# Si5GeC6 (P31m): setting the mean nearest-neighbour distance by means of biaxial strain in the (10-10) plane

The biaxial strain in the (10-10) plane is varied until the mean nearest-neighbour distance of Si5GeC6 (P31m) equals 1.9041 Å to within 0.0006 Å. Each run is a calculation with PBE in VASP. The set of admissible settings is restricted to -0.5, 0, +0.5 and +1 %.

A first calculation is carried out at 0 %. It gives 1.9006 Å. At this stage the result is too low. It is known that stretching a crystal usually moves its atoms apart. The search therefore moves to +1 %, where the calculated value is 1.9073 Å. From the last two points, a linear estimate puts the target at roughly +0.52 %. Using +0.5 %, the nearest available setting, the calculation gives 1.9040 Å. The deviation from 1.9041 Å is within the tolerance. The search is therefore complete after three runs.